**Search over share of Sn replaced by Hf for a set mean nearest-neighbour distance in Sn2SeS3 (single layer)**

The target is a mean nearest-neighbour distance of 2.577 Å for Sn2SeS3 (single layer), with a tolerance of 0.002 Å. The setting varied is share of Sn replaced by Hf. Each run is a PBE calculation in the unnamed plane-wave code. No setting other than 0, 25, 50, 75 and 100 % is open for a run.

The first run, at 50 %, gives 2.593 Å. The result is too high. With only one point, the direction is unknown. A second run at 100 % gives 2.578 Å. The search ends here, after two runs. The result is within the tolerance.